We search for the strain along [001] under uniaxial stress that brings the density of GaB5As6 (Pmm2) to 5.282 g/cm³ ± 0.004 g/cm³, using r2SCAN in VASP 6.6.1. Only -3, -2, -1 and 0 % can be used as settings for the runs.

The search begins at −2 %, with a result of 5.338 g/cm³.

The value so far is too high. Since stretching a crystal usually lowers its density, the next run uses 0 %, which gives 5.280 g/cm³.

This meets the target within the tolerance, which ends the search.

Between the runs, interpolation gives about −0.07 % for exactly 5.282 g/cm³.